Among 12 crystals of space group Pnma, one with a volume per atom of 14.9 Å³ is sought, within 0.6 Å³. The candidates are calculated one by one with PBE in VASP. Below is the mean atomic mass of each candidate, known before the search.

```
candidate   mean atomic mass (u)
La2Zn2CoRh                    95
VRhAs                         76
LiYFe                         51
ZnTeO4                        43
TiFeP                         45
KClO4                         23
Tb3NiSi2Ge                    95
YHO2                          30
BaCa2MnAs3                    71
HfMnSi                        87
Cs2Se                        115
SmGaNi                        93
```

Among crystals of space group Pnma, a higher mean atomic mass usually goes with a larger volume per atom. The search uses this to pick the next candidate.

First, La2Zn2CoRh is calculated. It gives 20.2 Å³. The result is above the target. The next candidate should have a lower mean atomic mass. That is VRhAs, at 76 u, which gives 14.7 Å³. This crystal is the one that was searched for.